Calculations with PBEsol in VASP are used to determine the biaxial strain in the (0001) plane at which MgZnO2 (R-3m) attains a strain normal to the plane of 1.48 %, to within 0.20 %. Only the settings -2.4, -1.2, +1.2 and +2.4 % are open to calculation, which means that the value in question has to be located within this fixed set.

The search opens with a run at +1.2 %, which gives -0.74 %.
It is known that a crystal that is stretched in a plane usually gets thinner across it. With the current value too low, this fixes the side on which the search must continue, and the run with -1.2 % returned 0.75 %.
Drawing a straight line through the last two points, one expects the target near -2.4 %. The run at -2.4 %, the nearest setting to this, yields 1.51 %.
The result falls within the tolerance of the target, and the search is complete after three runs.